## Target net spin moment per atom: a search among films with (100) faces

Among 13 films with (100) faces, we want one whose net spin moment per atom is 1.728 μB, within 0.050 μB. The net spin moment per atom is calculated for each candidate in turn, with PBEsol in GPAW 26.7.0.

From earlier calculations, the candidates have the following values of density of states near the Fermi level:

| candidate | crystal structure | film | DOS within 0.2 eV of the Fermi level (states/eV per atom) |
|---|---|---|---|
| Co2Sb(100) | P4/nmm | 7.4 Å | 1.292 |
| FeCoB2(100) | Pmn2_1 | 7.5 Å | 0.604 |
| CoCu(100) | C2/m | 12.1 Å | 0.904 |
| MnFeB2(100) | Pmn2_1 | 7.4 Å | 0.493 |
| MoO2(100) | rutile | 4.6 Å | 0.727 |
| FeCo2Pd2(100) | C2/m | 10.9 Å | 1.024 |
| FeCo8(100) | I4/mmm | 7.4 Å | 1.152 |
| MnCoB2(100) | Pmn2_1 | 4.5 Å | 0.560 |
| Fe3NiP2(100) | Pmn2_1 | 7.0 Å | 0.853 |
| TaVO4(100) | Cmmm | 9.8 Å | 0.411 |
| YMnAl(100) | – | 10 Å, Al at the surface | 0.990 |
| RbMnSb(100) | P4/nmm | 9.2 Å | 0.797 |
| Mn2Cu3(100) | C2/m | 11.0 Å | 0.835 |

Earlier work on films with (100) faces gives a useful rule of thumb: higher density of states near the Fermi level, mostly larger net spin moment per atom. That is what steers the next pick.

For the first candidate, FeCo2Pd2(100), the net spin moment per atom is 1.433 μB. Since the value is too low, we try FeCo8(100), which has a higher density of states near the Fermi level of 1.152 states/eV per atom. Result: 1.758 μB. This crystal fits the requirement, which wraps up the search after two runs.